### Choosing among crystals that contain gallium to match a set band gap

Using GLLB-SC in GPAW 26.7.0, we look through 11 crystals that contain gallium one by one for a band gap of 3.525 eV, within 0.050 eV. For the structures, we used geometries relaxed with r2SCAN+D3(BJ). The table below gives the mean atomic mass of each candidate, which is already known.

```
candidate  structure  mean atomic mass (u)
Ga4TeSe3        P2/m                    80
GaSe             R3m                    74
Ga4TeSe3          Cm                    80
GaIn3Se4        P3m1                    91
GaInSe2          R3m                    86
Ga2SeS           R3m                    63
ZnGa2S4        I-42m                    48
Ga8TeSe6S         Cm                    74
Ga2SeS        P6_3mc                    63
GaSe            C2/m                    74
Ga3InSe3S       P3m1                    74
```

Among crystals that contain gallium, a higher mean atomic mass has mostly gone with a smaller band gap in earlier results. We use this to choose the next candidate.

The search begins with GaInSe2, giving 1.095 eV. The value falls short of the target, which points to a lower mean atomic mass. The next candidate is Ga2SeS (R3m), with 63 u, giving 2.239 eV. This is below the target, so we move to a crystal with a lower mean atomic mass, namely ZnGa2S4 (48 u), which gives 3.538 eV. The result meets the target of 3.525 eV, so this is the crystal we wanted.